Which of these 11 crystals that contain silver reaches a density of 7.220 g/cm³? A miss of up to 0.100 g/cm³ is allowed. We compute the density of one candidate after another, using r2SCAN+D3(BJ)-ATM in the unnamed code.

The known values of mean atomic mass for the candidates are as follows.

| candidate | mean atomic mass (u) |
|---|---|
| InCu2Ag (P-6m2) | 87 |
| AlCu2Ag (P-6m2) | 65 |
| Cd2AgCCl (Imma) | 76 |
| Ca3Ag3As2P (P-6) | 69 |
| LiAg3O2 (R-3m) | 60 |
| InAgTeO (P3m1) | 92 |
| Ag2O (Pn-3m) | 77 |
| Cu5Ag3 (I4/mmm) | 80 |
| Ca3Ag3AsP2 (P3) | 65 |
| AlAgS2 (I-42d) | 50 |
| AlGaAg2O4 (R-3m) | 47 |

Among crystals that contain silver, a higher mean atomic mass mostly goes with a higher density. We use this to choose the next candidate.

The first candidate is Ca3Ag3AsP2. Its density comes out at 5.340 g/cm³. A higher mean atomic mass should bring the value up. So we try Cu5Ag3, at 80 u. The result is 9.795 g/cm³. Drawing a straight line through the last two results suggests a mean atomic mass of about 71 u. Next is Ca3Ag3As2P, which comes nearest with 69 u. It returns 5.612 g/cm³. A straight line through the last two results puts the target at a mean atomic mass of about 73 u. Of the candidates left, Cd2AgCCl comes nearest, at 76 u, and it gave 6.895 g/cm³. The last two results, joined by a straight line, point to a mean atomic mass of roughly 78 u. Next: Ag2O (77 u), result 7.230 g/cm³. So this crystal is the one sought. We stop here.